We want to find the biaxial strain in the (10-10) plane at which ZnTe (wurtzite) has a volume per atom of 29.4 Å³, give or take 0.1 Å³. To get there, we run PET-MAD-S 1.6 in UPET. We can only run it at -2.4, -1.2, 0, +1.2 and +2.4 %, so those are the settings to pick from.

Starting at 0 %, we get 28.5 Å³. The value so far is too low, and we know that stretching a crystal usually gives it more volume. That points us to +1.2 %, which gives 29.0 Å³.

From a straight line through the last two runs, the target should be around +2.2 %. We run at +2.4 %, the nearest available setting, and get 29.4 Å³. +2.4 % works, giving 29.4 Å³. We needed three runs to get there.

The table below lists every run described so far, in the order it was made.

| strain (%) | volume per atom (Å³) |
|---|---|
| 0 | 28.5 |
| 1.2 | 29.0 |
| 2.4 | 29.4 |